**Finding a target ionisation energy within films with (100) faces**

Using HSE06@PBE in GPAW, I calculate the ionisation energy of 12 films with (100) faces one at a time until one gives 5.62 eV within 0.10 eV. The geometries used here had been relaxed with PBEsol in advance.

Earlier calculations provide the band gap for each candidate, as follows.

```
candidate        crystal structure                    film  band gap (eV)
SnSiO4(100)                P-42_1m                   4.5 Å          4.477
Mg3H2Cl2F2(100)                  –   7 Å, F at the surface          5.951
YNbO4(100)                    P2_1                  15.3 Å          4.527
SiO2(100)                   Pna2_1                  10.2 Å          4.241
BaCdPF(100)                 P4/nmm                   6.4 Å          1.403
AlIn2P3(100)                  Imm2                   8.1 Å          2.104
ZnCd2SeS2(100)                Imm2                   8.1 Å          2.728
ZrO2(100)                 P4_2/nmc                   7.2 Å          5.386
NaN3(100)                     C2/m                  11.8 Å          5.417
AlGa2As2P(100)               I-4m2                   7.9 Å          1.752
NbNO(100)                   I4_1md                   7.8 Å          2.915
Si5S2O8(100)                     –  10 Å, S at the surface          1.659
```

In earlier results for films with (100) faces, the ionisation energy mostly rises with the band gap, so a larger band gap points to a higher ionisation energy. I picked candidates on that basis.

1. YNbO4(100) comes first, and its ionisation energy is 7.99 eV.
2. That is too high, so I take a crystal with a smaller band gap next: AlGa2As2P(100), with 1.752 eV. It gives 5.59 eV.

So this crystal is the one I was looking for, found after two runs.